**Adjusting strain along [001] under uniaxial stress to reach a target transverse strain in Mg3Al2N4 (C2/c)**

We want the strain along [001] under uniaxial stress at which Mg3Al2N4 (C2/c) has a transverse strain of 0.4 %, to within 0.1 %. The runs below use PBE+D3(BJ) in VASP. Keep in mind that the calculations are available at -3, -1.5, +1.5 and +3 % and at no other settings.

The first run, at +3 %, gives -0.8 %. The current value is too low, and a crystal that is stretched in one direction usually shrinks across it. This points to -1.5 % as the next setting. The run gives 0.4 %. This is acceptably close to the target of 0.4 %, so the search is complete.